The goal is to find, among 10 crystals that contain gallium, one with a minimum direct gap of 0.5 eV ± 0.1 eV. Each candidate is calculated with r2SCAN in VASP. The crystal structures were relaxed beforehand with PBE. The candidates and their known mean atomic masses are listed here.

```
candidate,structure,mean atomic mass (u)
AlGa2SbAs2,I-4m2,73.0
AlGaSe3,R-3,66.7
AlGa3In2P6,Cm,54.3
AlGa2AsP2,P3m1,50.5
ScGa2InO6,P-3m1,39.5
LaYAlGaO6,R3,42.1
AlGaS3,R-3,38.6
AlGaPN,Pmc2_1,35.4
LaYGa2O6,P-3m1,46.3
Ga6As5P,P3m1,68.7
```

Earlier results for crystals that contain gallium show that those with a higher mean atomic mass mostly have a smaller minimum direct gap. This guides the choice of the next candidate.

First, AlGa2AsP2 is calculated, giving a minimum direct gap of 1.5 eV.

The result is above the target. We move to a higher mean atomic mass and try AlGa3In2P6 (54.3 u), which gives 1.4 eV.

Above the target, so the search turns to a higher mean atomic mass. AlGaSe3, at 66.7 u, yields 0.5 eV.

With this result, the sought crystal is found and the search is complete.